Which of the crystals of space group Pmm2 that contain selenium comes closest to a target Debye temperature

Among 8 crystals of space group Pmm2 that contain selenium, which one reaches a Debye temperature of 142 K, within 5 K? Candidates are calculated one by one with PET-OMAD-S in UPET.

Already known for every crystal is the mean atomic mass, given in the table below.

```
candidate,mean atomic mass (u)
Cd2Hg2Te2SeS,124.03
CdHgTeSe,129.89
Mg2Hg2Te2SeS,102.00
BeCdTeSe,82.00
MgZn5Se6,68.75
BeCdSeS,58.11
In3AgSbAsSe2,100.87
ZnCdTeSe,96.09
```

To pick the next candidate, it helps that earlier results for crystals of space group Pmm2 that contain selenium show the Debye temperature mostly falling as the mean atomic mass rises: a higher mean atomic mass tends to mean a lower Debye temperature.

The first candidate is BeCdTeSe, and its Debye temperature comes out as 239 K.

Since the result is above the target, I picked CdHgTeSe, with a higher mean atomic mass of 129.89 u, and got 145 K.

It falls within the tolerance, so the crystal has been found.